The question is which strain along [001] under uniaxial stress gives KRu2BiO6 (Imm2) a density of 7.51 g/cm³, with a tolerance of 0.01 g/cm³. r2SCAN calculations in VASP 6.6.1 settle it. Only the settings -4.5, -3, -1.5 and 0 % are available for calculation, and no values in between can be run.

Starting at 0 %, the result is 7.48 g/cm³.

It is known that stretching a crystal usually lowers its density. Because the current value is too low, the next run used -3 % and obtained 7.54 g/cm³.

Drawing a straight line through the last two results puts the target near -1.5 %. The run at -1.5 %, the nearest setting, gives 7.51 g/cm³.

That result is within the tolerance, and the search stops after three runs.